Which pressure brings the mean nearest-neighbour distance of TiGeO4 (Cmmm) to 1.9168 Å? We accept results within 0.0010 Å. Each run is done with the chgnet package at the CHGNet 0.3.0 level. Only the settings 0, 2.5, 5 and 7.5 GPa are available for runs.

We start at 0 GPa. The result is 1.9307 Å.
The search stands at a value that is too high. It is known that pressure usually brings the atoms closer together. Following that, the next setting is 2.5 GPa. It gives 1.9237 Å.
The last two runs suggest, by a straight line, a setting of about 5.0 GPa. The closest we can use is 5 GPa. It gives 1.9166 Å.
This matches 1.9168 Å within the tolerance. No further runs are needed.